CdCO3 (R-3c): finding the biaxial strain in the (0001) plane that gives the wanted mean nearest-neighbour distance

At what biaxial strain in the (0001) plane does the mean nearest-neighbour distance of CdCO3 (R-3c) come to 1.5037 Å within 0.0007 Å? I determined this with PBEsol calculations in VASP. The available runs cover 0, +1.5, +3 and +4.5 % and nothing in between.

I start at 0 % and get 1.4948 Å.

With the value too low, I used what is known from physics: stretching a crystal usually moves its atoms apart. That pointed me to +1.5 %, and the run gave 1.4990 Å.

From a straight line through the last two runs I expect the target near +3.2 %, so I go to +3 %, the closest available. The result is 1.5036 Å.

That is close enough, so no further runs were needed.